The ionisation energy of GeBi2Te4 (single layer) should come to 5.13 eV, give or take 0.01 eV. We vary the strain along the line at right angles to a shortest lattice vector under uniaxial stress and compute the ionisation energy with PBE in VASP 6.6.1. The search is limited to -1.6, 0, +0.8 and +1.6 %. Runs at other settings are not possible.

The first run, at 0 %, gives 5.19 eV. The result is above the target. A single run cannot tell the direction, so the next one is at +0.8 %. It gives 5.21 eV. A straight line through the last two runs reaches the target near −2.40 %. The closest available setting is −1.6 %, which gives 5.13 eV. The value is close enough. The search ends after three runs.